Calculations with PBE in VASP 6.6.1 were used to establish the thickness of a film with (001) faces at which Co (fcc) attained a net spin moment per atom of 1.691 μB, with a tolerance of 0.001 μB. The geometries used here were taken from earlier relaxations with PBEsol. The grid of settings comprised 5.2, 6.9, 8.7 and 10.4 Å only.

Starting at 8.7 Å, we obtained 1.694 μB. A second run was needed to determine the direction, because the value was too high. At 5.2 Å it gave 1.775 μB. The last step had moved in the wrong direction, so the next run was made on the other side, at 10.4 Å. It gave 1.691 μB. With this result inside the tolerance, the search ended.